## Tuning the density of AlBSb2 (R3m) through the biaxial strain in the (0001) plane

Using MACE with MACE-MPA-0, we search for the biaxial strain in the (0001) plane at which the density of AlBSb2 (R3m) comes to 4.908 g/cm³ within 0.006 g/cm³. We can run calculations at -1, -0.5, 0, +0.5 and +1 %, and at no other settings.

At 0 %, the starting point, the result is 4.891 g/cm³. So far the value is too low. Since stretching a crystal usually lowers its density, the next run moves to the side that this points to, with -1 %, and gives 4.950 g/cm³.

A linear estimate through the two most recent results points to about -0.29 %. At -0.5 %, the nearest setting available, we get 4.921 g/cm³. No available setting works here. The neighbouring settings -0.5 % and 0 % bracket the target of 4.908 g/cm³, yet both miss it by more than the tolerance. The closest result comes from -0.5 %, at 4.921 g/cm³. Drawing a straight line between the two results puts the target at roughly -0.28 %.